The aim was a lattice parameter b of 12.0484 Å for AuTe2Cl (Cmcm), within 0.0300 Å, by adjusting the pressure. All runs were PBE calculations in VASP. The set-up only allows runs at 0, 0.5, 1, 1.5 and 2 GPa, so I can't check any intermediate values.

To begin with I did a run at 0 GPa and got 12.5409 Å.

Because pressure usually shortens the lattice parameters, a value that is too high tells you which side of the range to search. I therefore went to 1 GPa and got 12.2511 Å.

A linear estimate from the last two points puts the target at roughly 1.70 GPa, so the next run was at 1.5 GPa, the closest available setting, giving 12.1353 Å.

A straight line through the last two runs reaches the target at about 1.88 GPa. The nearest available setting is 2 GPa, which gave 12.0320 Å.

That falls within the tolerance, so no further runs were needed.